### Finding the share of In replaced by Al that gives In2TeSe (single layer) a chosen formation energy

We seek the share of In replaced by Al at which In2TeSe (single layer) has a formation energy of -0.3071 eV/atom, to within 0.0060 eV/atom, and we use MACE-MPA-0+D3(BJ) in MACE 0.3.16 to find it. The setting must come from the list 0, 16.7, 50, 83.3 and 100 %, as these are the only values at which a run is possible.

The search opens with a run at 100 %. It yields -0.4242 eV/atom. An extreme setting starts the search, and its result falls short of the target. This leaves candidates on one side only. Among them, 50 % comes next and gives -0.3670 eV/atom. The last change points the right way without reaching the target, so we push on to 0 %. There we find -0.3108 eV/atom. With this value inside the tolerance, the search stops. It takes three runs in all.